I want to find the share of Co replaced by Cu at which Co5Pd (P4/mmm) has a density of states near the Fermi level of 0.97 states/eV per atom, within 0.01 states/eV per atom. For this I use PBEsol in VASP 6.6.1. The runs I have available cover 0, 5, 10 and 20 % and nothing in between.

Starting at 5 %, I find 1.08 states/eV per atom. The value is too high. With only one run I cannot yet tell in which direction to move, so I make a second run at 0 %, which gives 1.12 states/eV per atom. The linear estimate from the last two runs is about 18.8 %. The nearest setting I can use is 20 %, and there I obtain 0.97 states/eV per atom. That meets the target 0.97 states/eV per atom within the tolerance, and I stop.